# Step by step: choosing the share of Y replaced by Hf for a wanted density of states near the Fermi level in Y (hcp)

Using PBEsol in GPAW 26.7.0, we will search for the share of Y replaced by Hf at which the density of states near the Fermi level of Y (hcp) comes to 1.64 states/eV per atom, allowing a deviation of 0.04 states/eV per atom. For this question, the allowed settings are 0, 25, 50, 75 and 100 %. A run at any other setting is not possible.

At 100 %, the first run comes out at 0.89 states/eV per atom. The first run already used a setting at the end of the range, and its value came out too low. That leaves only the settings on one side of it, so the next run uses 75 %. It gives 0.94 states/eV per atom. The direction was right, yet the step was too small. Going on to 50 % gives 1.19 states/eV per atom. Using a straight line through the two latest results, the estimate is about 5 %. The closest setting we can use is 0 %, and it yields 1.65 states/eV per atom. Here the result matches the target of 1.64 states/eV per atom within the tolerance, and the search ends.